The question is at which biaxial strain in the (11-20) plane the strain normal to the plane of GaAlP2 (P3m1) reaches 0.74 %, within 0.10 %. Calculations with LDA in CP2K answer it. Only the settings -2.4, -1.2, +1.2 and +2.4 % are available for runs.

The first run, at +2.4 %, gives -1.27 %. The result up to now is too low. The relevant fact is that a crystal that is stretched in a plane usually gets thinner across it. This points toward -1.2 %. At -1.2 % the value is 0.78 %.

The tolerance is met. The search is complete after two runs. Interpolation between the runs puts exactly 0.74 % at about -1.13 %.